Here, 10 crystals of space group Imm2 that contain nitrogen are candidates for a formation energy of -0.61 eV/atom, with a tolerance of 0.05 eV/atom. Their formation energies are calculated singly with r2SCAN+D3(BJ), run in VASP 6.6.1, until one fits. The following table gives the mean nearest-neighbour distance for every candidate, taken from earlier calculations.

```
candidate  mean nearest-neighbour distance (Å)
AlB3As2N2                               1.7600
AgSe2N                                  1.8910
ScB3N4                                  1.5173
AgNO2                                   1.5092
AlB7N8                                  1.4721
InB3N4                                  1.5207
InB7N8                                  1.4980
InB3As2N2                               1.7754
GaB7N8                                  1.4767
GaB3As2N2                               1.7624
```

For crystals of space group Imm2 that contain nitrogen, earlier work suggests a general tendency: where the mean nearest-neighbour distance is larger, the formation energy is mostly higher as well. The search makes use of this.

1. For InB3N4, the first crystal examined, the result is -0.20 eV/atom.
2. The last result lies above the target, which points to a crystal with a smaller mean nearest-neighbour distance. GaB7N8, at 1.4767 Å, produces -1.00 eV/atom.
3. Linear estimation gives a mean nearest-neighbour distance of about 1.4981 Å for the target. Among the candidates left, InB7N8 lies nearest at 1.4980 Å, and its result is -0.60 eV/atom.

This crystal is therefore the one sought, and the search ends here.